The question here is what pressure brings the volume per atom of GeO2 (P6_222) to 16.68 Å³, to within 0.10 Å³. Calculations with optB88-vdW in CP2K 2026.2 answer it. For this check, the available settings are 0, 4, 8 and 12 GPa, so the answer has to come from one of those.

Run 1 at 12 GPa comes out at 14.23 Å³. Pressure lowers the volume per atom. Given that the value is too low, 4 GPa is the sensible next setting, and it gives 15.87 Å³. The last two runs, joined by a straight line, hit the target at roughly 0.0 GPa. 0 GPa is the nearest setting I can use, and it gives 16.63 Å³. Good enough. The search ends here, after three runs in total.